This search looks for the strain along [001] under uniaxial stress that brings the mean nearest-neighbour distance of ZnCd5SeS5 (P2) to 2.4735 Å, to within 0.0005 Å, using r2SCAN in VASP. Because runs can only be performed at -3, -1.5, 0, +1.5 and +3 %, the question comes down to choosing among these settings.

A first calculation at +1.5 % yields 2.4760 Å. It is known that stretching a crystal usually moves its atoms apart. Since the value found so far is too high, the search shifts accordingly to 0 %, where the result is 2.4733 Å. That falls inside the tolerance, which brings the search to a close.